## The effective hole mass across crystals of space group Cm and the search for a target value

Using PW91 in SIESTA, we calculate the effective hole mass of 10 crystals of space group Cm one by one until a value of 0.684 mₑ, within 0.020 mₑ, is found. All structures used here were relaxed beforehand with PBEsol. The table below lists the minimum direct gap of the candidates, as obtained in earlier calculations.

| candidate | minimum direct gap (eV) |
|---|---|
| TaNbAl2O8 | 3.826 |
| Sc2Al3In2N7 | 2.441 |
| Si3PbC4 | 1.670 |
| Sc2Al3Ga2N7 | 2.505 |
| Al3GaIn2P6 | 1.579 |
| AlB2PN2 | 1.609 |
| SiGe3Sn2N8 | 1.118 |
| Si3GeC4 | 2.806 |
| Y2Sc2Al3N7 | 1.456 |
| Al2GaIn2As5 | 0.698 |

The choice of the next candidate follows a tendency seen in earlier results for crystals of space group Cm, where a larger minimum direct gap mostly goes with a larger effective hole mass.

Starting with Sc2Al3Ga2N7, we obtain an effective hole mass of 0.527 mₑ. The value falls short of the target, so we turn to a larger minimum direct gap and calculate Si3GeC4 (2.806 eV), which yields 0.643 mₑ. This is too low, so a crystal with a larger minimum direct gap comes next: TaNbAl2O8, whose minimum direct gap is 3.826 eV. It gives 2.708 mₑ. For the wanted crystal, the guiding rule and the computed results point to a minimum direct gap in the range from 2.806 eV to 3.826 eV. None of the candidates not yet tried lies within that range, and so the search stops after the three runs. The nearest value we obtained was 0.643 mₑ, for Si3GeC4.